At which pressure does the band gap of Cs2AgBiBr6 (Fm-3m) come to 1.47 eV, within 0.02 eV? I settle this with r2SCAN calculations in GPAW. I can run the calculations only at the following settings: 0, 1, 2 and 4 GPa.

At 0 GPa, the first calculation yields 1.64 eV. 2 GPa is my second choice: the first run sat at one end of the available settings and returned a value that was too high, so the remaining options all lie on one side. The run with 2 GPa gives 1.51 eV. The value moved toward the target without reaching it, so I continue to 4 GPa. It gives 1.41 eV. No available setting meets the tolerance. The target of 1.47 eV lies between the results for 2 GPa and 4 GPa, which are neighbouring settings, but neither result is close enough. The closer of the two is 2 GPa, at 1.51 eV. A straight line between the two results reaches 1.47 eV at about 2.8 GPa.